Target: a transverse speed of sound of 1.247 km/s, within 0.040 km/s, among 12 crystals that contain chlorine. Each candidate is calculated in turn using PET-OMAD-S in UPET 0.3.1. Each candidate's mean atomic mass is known in advance:

```
candidate	mean atomic mass (u)
BaICl (P4/nmm)	100
Sr2BN2Cl (R-3m)	42
Ba2PCl (R-3m)	85
Cs3Br2Cl (P-3m1)	99
CsK3Cl4 (Pm-3m)	49
Cs4GeSnICl11 (Cm)	69
Li3AgCl4 (Pm-3m)	34
CsPbI2Cl (P4/mmm)	126
Sr5Br8Cl2 (P4/n)	77
K2Na3Cl5 (I4/mmm)	32
K4ClF3 (Pm-3m)	31
Li4I3Cl (Pm-3m)	55
```

Among crystals that contain chlorine, a higher mean atomic mass has mostly gone with a lower transverse speed of sound in earlier results. The choice follows this. A first calculation, for Ba2PCl, gives 1.950 km/s. Too high, so the search moves to a higher mean atomic mass and takes BaICl, with 100 u. The result is 1.562 km/s. Above target. Next is CsPbI2Cl, whose mean atomic mass is higher, at 126 u. It returns 1.179 km/s. Search closed without a match. On the results so far and the rule guiding the search, the wanted crystal should have a mean atomic mass between 100 u and 126 u, but none of the untried candidates falls within that range. The nearest result was that of CsPbI2Cl, at 1.179 km/s.